Identification of a crystal of prescribed Debye temperature among crystals of space group I4mm

Which of 10 crystals of space group I4mm has a Debye temperature of 358.4 K, within 10.0 K? The Debye temperature is calculated with MACE-MPA-0 in MACE, one candidate at a time. In the following table, the mean nearest-neighbour distance known from earlier calculations is shown for each candidate.

```
candidate  mean nearest-neighbour distance (Å)
NiMoGe                                  2.5055
CoPt3Si4                                2.3974
SmYCuO4                                 2.1400
YBiTeO2                                 2.5201
LaBiTeO2                                2.5843
TiTaNbC3                                2.1932
TiTa2SiC2                               2.2359
ScBiTeO2                                2.4136
HfTiVN3                                 2.0660
Ta2NbSiC2                               2.2570
```

The choice is guided by earlier results for crystals of space group I4mm, in which the Debye temperature is mostly lower where the mean nearest-neighbour distance is larger. The first crystal calculated is YBiTeO2, with a Debye temperature of 248.2 K. Too low a value calls for a smaller mean nearest-neighbour distance, and ScBiTeO2, with 2.4136 Å, is calculated next, yielding 240.0 K. Contrary to the rule of thumb, the result for ScBiTeO2 moved away from the target. The mean nearest-neighbour distance is therefore not a sufficient guide, and the search is continued. As the value lies below the target, Ta2NbSiC2 is selected, having a smaller mean nearest-neighbour distance of 2.2570 Å. It gives 404.6 K. Too high a value calls for a larger mean nearest-neighbour distance, and CoPt3Si4, with 2.3974 Å, is calculated next, yielding 352.9 K. The crystal sought is CoPt3Si4, with a value of 352.9 K.